The aim is to find the biaxial strain in the (0001) plane for which Si5Ge3Sn2 (R3m) has a mean nearest-neighbour distance of 2.4653 Å, with a tolerance of 0.0009 Å. Each run is a calculation with PBE in VASP. Calculations are available only at the following settings: -0.75, 0, +0.75 and +1.5 %.

At 0 %, the first run gives 2.4600 Å. The value so far is too low. Since stretching a crystal usually moves its atoms apart, the next run moves to +1.5 %, which gives 2.4717 Å. Drawing a straight line through the last two results, we expect the target at about +0.68 %. The run at +0.75 %, the nearest setting we can use, gives 2.4659 Å. This meets the target within the tolerance. In total the search took three runs.